The biaxial strain in the (010) plane required for WAs2 (C2/m) to have a minimum optical phonon frequency of 115.78 cm⁻¹, within a tolerance of 0.60 cm⁻¹, is found through a series of r2SCAN calculations in the unnamed plane-wave code. Runs can be carried out at -1.2, 0, +1.2 and +2.4 %, and at no other setting.

The first run, at 0 %, gives 120.26 cm⁻¹. The result lies above the target. Since one run alone does not indicate the direction, a second run follows at -1.2 %, giving 124.94 cm⁻¹.

A linear estimate from the last two results places the target near +1.1 %. The closest setting available, +1.2 %, yields 116.14 cm⁻¹. The result therefore matches the target of 115.78 cm⁻¹ within the tolerance, and no further runs are needed.